In this section I look for the strain along [100] under uniaxial stress that brings the volume per atom of K2MnS2 (Ibam) to 26.28 Å³, within 0.01 Å³, with calculations done in GPAW 26.7.0 at the PBEsol level. Only the settings -1.5, -0.75, 0, +0.75 and +1.5 % were available for the runs.

The first run, at 0 %, gives 26.22 Å³. It is known that stretching a crystal usually gives it more volume. As the current value was too low, this pointed towards +0.75 %, and that run returned 26.28 Å³. This meets the target of 26.28 Å³ within the tolerance, which brought the search to an end.